The question is at which strain along [010] under uniaxial stress the transverse strain of Al8Sb4As3P (C2) reaches -0.30 %, within 0.05 %. I answered it with PBEsol calculations in VASP 6.6.1. Runs are limited to -1.5, -0.75, +0.75 and +1.5 %, and no other settings are available.

At -1.5 %, the first calculation comes out at 0.49 %. As the value is too high and a crystal that is stretched in one direction usually shrinks across it, the search shifts to +0.75 %. That run gave -0.28 %. Good enough, as it's inside the tolerance, and the search ends there.